The search covers 10 crystals that contain bismuth and looks for a volume per atom of 15.5 Å³ ± 0.7 Å³. Each candidate gets its own PBEsol calculation in VASP 6.6.1.

The mean atomic mass of every candidate is already known:

| candidate | mean atomic mass (u) |
|---|---|
| Cd2Bi2S4IBr (Cm) | 98 |
| MnBiO3 (P4mm) | 62 |
| Ba2PbBi2 (Cmc2_1) | 180 |
| InAu3BiSb (Cmme) | 173 |
| AlCoBi2O6 (R3) | 60 |
| InAuBi (P4/nmm) | 174 |
| LiBi (R-3m) | 108 |
| Cu3BiS4 (P-43m) | 66 |
| Ga2InBi2P (P3m1) | 117 |
| CaMnBi2 (P4/nmm) | 128 |

Earlier results for crystals that contain bismuth show a trend: the mean atomic masses and volumes per atom mostly rise together. This trend steers the choice of the next candidate.

For InAuBi, the first candidate, the calculation gives 25.8 Å³. The result exceeds the target. We move to a lower mean atomic mass and pick LiBi (108 u), which gives 23.4 Å³. The value is too high. Next comes Cu3BiS4, with a lower mean atomic mass of 66 u, and it gives 19.7 Å³. That is too high, so the next candidate has a lower mean atomic mass: AlCoBi2O6, at 60 u. It gives 10.9 Å³. Since the value is too low, we choose MnBiO3, whose mean atomic mass is higher at 62 u. Its result is 11.9 Å³. After five runs, no candidate remains in the expected range. Judging by the results and the rule behind the search, the wanted crystal should have a mean atomic mass between 62 u and 66 u. No untried crystal lies there. The closest result comes from MnBiO3, with 11.9 Å³.